Calculations with PET-MAD-S 1.6, run in UPET, can tell us at which pressure the lattice parameter c of Si4Ge4SnC (R3m) comes to 47.84 Å, within a tolerance of 0.03 Å. The calculations can only be carried out at a fixed set of settings, namely 0, 1, 2 and 4 GPa.

We begin at 0 GPa, which gives 47.97 Å. With the current result too high, physics offers a clear hint: pressure usually shortens the lattice parameters. Following that hint, the search moves to 1 GPa, which gives 47.82 Å. This result is within the tolerance, which brings the search to an end.